We wish to know the strain along [0001] under uniaxial stress at which the volume per atom of Si2Ge2SnC (P3m1) comes to 19.810 Å³, give or take 0.010 Å³. Calculations with PET-OMat-S, carried out in UPET, will settle the question. We are restricted to the settings -3, -2, -1 and 0 %, since runs are possible at these and at no others.

At 0 % the calculation gives 19.949 Å³.
Our value is too high at this stage. Since stretching a crystal usually gives it more volume, the next setting to try is -1 %, and it gives 19.882 Å³.
A straight line through the last two runs reaches the target at about -2.1 %. The nearest available setting is -2 %, which gives 19.805 Å³.
This is within the tolerance, so the search stops here.

Below, the runs just described are set out in the order in which they were carried out.

```
strain (%)  volume per atom (Å³)
0                         19.949
-1                        19.882
-2                        19.805
```